Locating a wanted density among crystals of space group P6/mmm

Here the question is which of 13 crystals of space group P6/mmm reaches a density of 6.181 g/cm³, within 0.300 g/cm³. We answer it by calculating one candidate after another with PBE in VASP 6.6.1.

The known mean atomic mass of the candidates is collected in the following table.

\begin{tabular}{lr}
\hline
candidate & mean atomic mass (u) \\
\hline
Zr3SiF2 & 56.6 \\
NbMnN2 & 44.0 \\
ZrGa2S2 & 59.0 \\
NaIn2 & 84.2 \\
Sb5O & 104.1 \\
Si2Te4S & 85.5 \\
Cs2TaGa & 129.1 \\
Ca2SeI2 & 82.6 \\
Ta2NbO3 & 83.8 \\
SiGe2N & 46.8 \\
TiIn2Te3 & 110.1 \\
Rh2Re & 130.7 \\
CaSc2 & 43.3 \\
\hline
\end{tabular}

The choice follows a trend from earlier results for crystals of space group P6/mmm: those with a higher mean atomic mass mostly have a higher density.

The first candidate is Zr3SiF2, and its density is 4.780 g/cm³. The value lies below the target, and ZrGa2S2, with a higher mean atomic mass of 59.0 u, comes next. The calculation yields 4.905 g/cm³. Too low, so we pick a crystal with a higher mean atomic mass. The choice is Ca2SeI2, at 82.6 u, which gives 2.896 g/cm³. For Ca2SeI2, the value moves the wrong way despite its mean atomic mass, which shows the limits of the rule of thumb. The search continues. Since the value is too low, the search moves to Sb5O, whose mean atomic mass is higher at 104.1 u. Its result is 6.132 g/cm³. This crystal fits the target of 6.181 g/cm³, and the search concludes after four runs in total.